Using the unnamed code with r2SCAN, we calculate the elastic constant C44 of 10 crystals of two elements, one at a time, until one reaches 40.3 GPa within 4.0 GPa. The table below lists the volume per atom for every candidate, taken from earlier calculations.

```
candidate,structure,volume per atom (Å³)
MgCu2,P6/mmm,14.036
AlRh,P3m1,14.355
BaTe,rock salt,44.045
MgS,rock salt,17.607
Nb3W5,R32,16.886
YCu,CsCl type,20.785
ThP,CsCl type,22.513
Ni8W,I4/mmm,10.930
SnN,rock salt,14.294
Ba3N,P6_3/mcm,46.033
```

We are guided by a trend from earlier results for crystals of two elements: a larger volume per atom mostly comes with a lower elastic constant C44.

The first result, for Nb3W5, is 116.4 GPa. The result is above the target. Next is BaTe, with a larger volume per atom of 44.045 Å³, giving 12.1 GPa. The value is too low, and ThP, having a smaller volume per atom of 22.513 Å³, is therefore examined. It gives 28.1 GPa. The result is below the target. Next is MgS, with a smaller volume per atom of 17.607 Å³, giving 60.3 GPa. The last two results point, on a straight line, to a volume per atom of about 20.654 Å³. The nearest remaining crystal is YCu, with 20.785 Å³, giving 37.0 GPa. With this result the crystal meets the target of 40.3 GPa, and we stop after five runs.